Exercise: screening crystals of space group Cm that contain nitrogen for a target band gap

Our target is a band gap of 0.500 eV, with a tolerance of 0.040 eV. The candidates are 8 crystals of space group Cm that contain nitrogen. We compute their band gaps one by one with r2SCAN in VASP. All crystal structures had been optimized with PBEsol before the calculations.

Each candidate's mean atomic mass is given below. These values are known before the search begins.

| candidate | mean atomic mass (u) |
|---|---|
| NbW2CN2 | 83.4 |
| Sc4Al3N7 | 25.6 |
| AlGaIn4N6 | 53.3 |
| Al3Ga2In3N8 | 42.3 |
| Zr2Hf2NbN5 | 70.2 |
| GaIn5As5N | 86.0 |
| Ga2In3N5 | 55.4 |
| Al3Ga3PN5 | 32.6 |

Earlier results for crystals of space group Cm that contain nitrogen show a trend. Those with a higher mean atomic mass mostly have a smaller band gap. We use this to guide the choice. The search begins with GaIn5As5N, which gives 0.000 eV. This is too low. So we choose a crystal with a lower mean atomic mass: Zr2Hf2NbN5, with 70.2 u. It gives 0.000 eV. The result falls short of the target. The next candidate should have a lower mean atomic mass. We take Ga2In3N5, whose mean atomic mass is 55.4 u, and obtain 0.494 eV. This lies within the tolerance. The search therefore stops at this crystal.